Ionisation energy across sheets that contain tin: search for a target value

The goal is an ionisation energy of 7.17 eV, with a tolerance of 0.04 eV. We go through 9 sheets that contain tin one at a time and calculate the ionisation energy with LDA in SIESTA 5.4.2. All calculations use structures relaxed beforehand with rev-vdW-DF2.

The table below collects the band gap of the candidates from earlier calculations.

| candidate | form | band gap (eV) |
|---|---|---|
| GeSnSb4Te8 | 2 layers | 0.4 |
| SnSe | 2 layers | 0.8 |
| SnO | 4 layers | 0.4 |
| SnBiSbTe4 | single layer | 0.7 |
| BaSnF4 | single layer | 4.3 |
| GeSnPI | single layer | 1.0 |
| HfSnO3 | single layer | 3.4 |
| SnSb2Te4 | 2 layers | 0.4 |
| ZrSnF6 | single layer | 4.9 |

The choice follows a trend in earlier results for sheets that contain tin: where the band gap is larger, the ionisation energy is mostly higher as well.

The search begins with SnO. Its ionisation energy comes out at 4.33 eV.

This is too low, so the next candidate has a larger band gap: ZrSnF6, at 4.9 eV. It gives 7.15 eV.

With this result, the crystal matches the target, and the search finishes.